At which biaxial strain in the plane normal to [111] does the pressure of BeS (zinc blende) reach 4.37 GPa, within 0.30 GPa? Calculations with PBE in the unnamed plane-wave code answer this. We are restricted to the settings -2.5, -2.08, -1.67, -1.25, -0.42, +0.42, +0.83, +1.25, +1.67, +2.08 and +2.5 %, since these are the only ones for which calculations can be run.

We begin at +2.08 % and obtain −2.89 GPa. It helps here to recall that stretching a crystal lowers the pressure in it. The value obtained so far is too low, so the next run uses +1.25 %, on the side this indicates, and yields −1.80 GPa. By a linear estimate from the two latest runs the target lies at about −3.45 %, so the next run is made at −2.5 %, the nearest setting available. It gives 4.16 GPa. That is within the tolerance, and the search stops here.